# Looking through crystals that contain gallium for the density we are after

The search runs over 10 crystals that contain gallium. The target density is 5.908 g/cm³, within 0.100 g/cm³. One candidate at a time gets a PBEsol calculation in the unnamed plane-wave code.

One thing is known in advance: the mean atomic mass. This table gives it for each candidate.

| candidate | structure | mean atomic mass (u) |
|---|---|---|
| AgGaS2 | Amm2 | 60 |
| AlGaIn2As4 | R3m | 78 |
| Na4AlGaNi2F14 | C2/m | 26 |
| GaInS3 | R-3 | 56 |
| Ti2GaN | R3m | 45 |
| GaFe6Ge2 | P-62m | 61 |
| Sc3GaP4 | Cm | 41 |
| AlGaS3 | R-3 | 39 |
| AlGa2InAs4 | Cm | 73 |
| GaIn4Bi2P3 | Imm2 | 104 |

Here is a rule of thumb for crystals that contain gallium. When the mean atomic mass is higher, the density is mostly higher, too. Earlier results support this, and we use it to choose.

The search begins with AlGaIn2As4. Its density is 5.116 g/cm³.

That is too low. So we want a crystal whose mean atomic mass is higher. We take GaIn4Bi2P3, with a mean atomic mass of 104 u. It gives 6.002 g/cm³.

That is close enough to the target. This crystal is the one, and it took two runs to find.